At which pressure does the lattice parameter b of Hf2WMoN4 (C2/m) reach 2.926 Å, to within 0.001 Å? Calculations with r2SCAN in VASP 6.6.1 are used to find out. The choice of settings is limited to 0, 1.5, 3 and 4.5 GPa, and no further values can be calculated.

The first run, at 0 GPa, gives 2.942 Å. As things stand the result is too high. We know that pressure usually shortens the lattice parameters, and this points towards 3 GPa. That setting gives 2.931 Å. Drawing a straight line through the last two results, we expect the target at about 4.4 GPa. The nearest setting we can use is 4.5 GPa. It gives 2.926 Å. The result falls within the tolerance, so no further runs are needed. In all, three runs were made.